# Search among crystals that contain nitrogen for a target band gap

Task: find which of 15 crystals that contain nitrogen has a band gap of 1.209 eV, within 0.100 eV. The band gap is calculated for one candidate at a time with HSE06 in the unnamed plane-wave code. All structures were first relaxed with PBEsol and then used as input.

For guidance, the mean atomic mass of each candidate is known and tabulated here.

| candidate | mean atomic mass (u) |
|---|---|
| YSc4N5 (I4/m) | 34 |
| Sc6GaN7 (C2/m) | 31 |
| Sc4GaN5 (I4/m) | 32 |
| ScGaN2 (P4/mmm) | 36 |
| NaH2N (I-4) | 10 |
| GaIn5N6 (P3m1) | 61 |
| VMoN2 (Pnnm) | 44 |
| TiTa2NbN4 (P3m1) | 70 |
| TiTaNbN3 (Amm2) | 61 |
| Ta4VCr2N7 (C2/m) | 70 |
| Sc3GaIn2N6 (C2/m) | 43 |
| InBSbN (R3m) | 65 |
| Ta2NbCrN4 (P3m1) | 70 |
| HfGeN2 (R3m) | 70 |
| VMo2Si2N5 (R3m) | 37 |

Guiding rule, from earlier results for crystals that contain nitrogen: the mean atomic mass and the band gap mostly move in opposite directions, so a higher mean atomic mass points to a smaller band gap.

Starting with Ta4VCr2N7, the calculated band gap is 0.000 eV. Since the result is below target, VMoN2 is chosen for its lower mean atomic mass of 44 u. It gives 0.000 eV. This is too low, so a crystal with a lower mean atomic mass is next: Sc6GaN7, with 31 u. It gives 1.268 eV. That matches the target of 1.209 eV, so this crystal is the one sought. The search is complete after three runs.